Number of layers as a control of the band gap in SnSe2 (CdI2 type)

The aim is the number of layers that brings the band gap of SnSe2 (CdI2 type) to 0.52 eV within 0.01 eV. The calculations use LDA in PySCF. The geometries entering these calculations had been relaxed with PBE+D3(BJ). Calculations are available only at 1, 2, 3 and 4 layers.

Starting at 1 layer, we obtain 0.66 eV.

Because the first run, at the end of the range, produced a value above the target, the search continued on the only side left. The run at 2 layers gave 0.54 eV.

We continue in the same direction to 4 layers, since the previous step did not go far enough. This gives 0.43 eV.

The runs at 2 layers and 4 layers enclose the target. We therefore choose 3 layers, between them, which gives 0.52 eV.

With this, the search for 0.52 eV is complete after four runs.